## ScTlS2 (P6_3/mmc) and biaxial strain in the (10-10) plane: a step-by-step search for a wanted minimum direct gap

Our question is at what biaxial strain in the (10-10) plane the minimum direct gap of ScTlS2 (P6_3/mmc) reaches 1.741 eV, allowing a tolerance of 0.010 eV. To answer it, we run calculations with PBE in CP2K 2026.2. Only -1.2, 0, +1.2 and +2.4 % are available as settings for the runs, and any answer must be chosen from among them.

Our first calculation, at 0 %, yields 1.686 eV. The value falls short of the target, but we need a second point to see the trend. At +1.2 % we obtain 1.735 eV. That result is close enough to the target, 1.741 eV, and the search ends after two runs.